Target: a maximum zone-centre phonon frequency without LO shift of 1151 cm⁻¹ for NbPO5 (P4/nmm), within 3 cm⁻¹. Setting varied: biaxial strain in the (001) plane. Method: PET-OMat-S in UPET 0.3.1. Only the settings -3, -2, -1 and 0 % can be used here, so any value in between has to be judged from these runs.

Run 1 is at 0 % and yields 1129 cm⁻¹. Starting from an extreme setting, the first result was too low. Settings on that side are exhausted by definition, so we move inward to −1 %. The result there is 1151 cm⁻¹. This is acceptably close to the target of 1151 cm⁻¹, so the search is complete.